We want a crystal with an elastic constant C12 of 216.5 GPa, to within 5.0 GPa, from a list of 12 crystals of space group P4/mmm that contain ruthenium. The calculations, with SevenNet-0 in SevenNet, go one candidate at a time. Previous calculations have established the formation energy of every candidate. These values are collected in the following table.

```
candidate   formation energy (eV/atom)
NiRuSi4                        -0.4152
Al4CuRu                        -0.3434
TiNb3Ru4                       -0.3550
Al2PdRu                        -0.8891
Ba2TiRuO6                      -2.4561
Al2CoCuRu2                     -0.2859
Fe2NiRu                         0.0381
Al2FeRu                        -0.5419
AlRu2Mo                        -0.4277
BaCaRu2O6                      -1.7248
Sr2RuSnO6                      -1.9810
BaSrRu2O6                      -1.7634
```

Earlier results for crystals of space group P4/mmm that contain ruthenium show that those with a higher formation energy mostly have a higher elastic constant C12 as well. This trend guides the choice among the candidates.

1. The calculation for Al2FeRu, the first candidate, gives 116.2 GPa.
2. The result is below the target. Turning to a crystal with a higher formation energy, we pick Fe2NiRu (0.0381 eV/atom) and get 213.2 GPa.

The target of 216.5 GPa has now been reached closely enough, and this crystal ends the search after two runs.